Which thickness of a film with (001) faces gives MoGe2 (Pnma) the density of states near the Fermi level we want?

Calculations with PBEsol, run in GPAW, are used here to find the thickness of a film with (001) faces that brings the density of states near the Fermi level of MoGe2 (Pnma) to 0.504 states/eV per atom within 0.030 states/eV per atom. Runs are possible at 4.3, 8.5, 12.8 and 17.1 Å, and at no other settings.

The first run, at 12.8 Å, gives 0.373 states/eV per atom. Too low, then. To learn which way the value moves, a second calculation at 8.5 Å follows, and it yields 0.488 states/eV per atom. With that, the target of 0.504 states/eV per atom is met within the tolerance after two runs.